## Picking a crystal by its ionisation energy from films with (100) faces

I look among 13 films with (100) faces for one with an ionisation energy of 2.001 eV, within 0.200 eV. Each candidate is calculated separately with r2SCAN+rVV10 in the unnamed code. Before starting, I list the band gap of the candidates, which earlier calculations have already provided.

| candidate | crystal structure | film | band gap (eV) |
|---|---|---|---|
| InHO2(100) | Pmn2_1 | 10.0 Å | 2.21 |
| CdSO4(100) | Pmn2_1 | 13.0 Å | 3.61 |
| In3SbAsP(100) | Imm2 | 8.7 Å | 0.91 |
| GaAg2BS4(100) | I-4 | 8.2 Å | 2.00 |
| BiVO4(100) | P4/nbm | 5.6 Å | 2.82 |
| KLaTiO4(100) | P4/nmm | 5.7 Å | 2.78 |
| ZrO2(100) | Pca2_1 | 13.3 Å | 4.02 |
| HfTiO4(100) | C2/m | 5.1 Å | 3.23 |
| Sr3SiO(100) | Pnma | 7.1 Å | 0.25 |
| InTlS2(100) | I4/mcm | 15.5 Å | 1.31 |
| Ca2PtO4(100) | Pbam | 11.4 Å | 0.65 |
| Ca4As2O(100) | I4/mmm | 9.0 Å | 0.88 |
| Mg2AlAgS4(100) | I-42m | 14.2 Å | 1.98 |

Among films with (100) faces, earlier results show that a larger band gap mostly comes with a higher ionisation energy. So I use the band gap to decide which candidate to try.

I start with BiVO4(100). The calculation gives 7.831 eV. Too high. The next candidate should have a smaller band gap, so I pick Ca2PtO4(100) (0.65 eV), which gives 4.406 eV. Since the value is too high, I move to Sr3SiO(100), whose band gap is smaller at 0.25 eV. The result is 2.065 eV. That fits 2.001 eV within the tolerance, and the search ends after three runs.